### Finding the biaxial strain in the (10-10) plane that gives CdPbTeSe (R3m) a target in-plane stress

Target: an in-plane stress of 1.4 GPa ± 0.2 GPa for CdPbTeSe (R3m). The setting varied is biaxial strain in the (10-10) plane, and each run is a PBE calculation in VASP. The available settings are limited to -2.4, -1.2, +1.2 and +2.4 %.

A first calculation at +1.2 % returns 0.8 GPa. The value so far is too low. Since more stretching needs more tensile stress, the next run used +2.4 %, which gave 1.5 GPa. The value is accepted, being within the tolerance, and the search ends.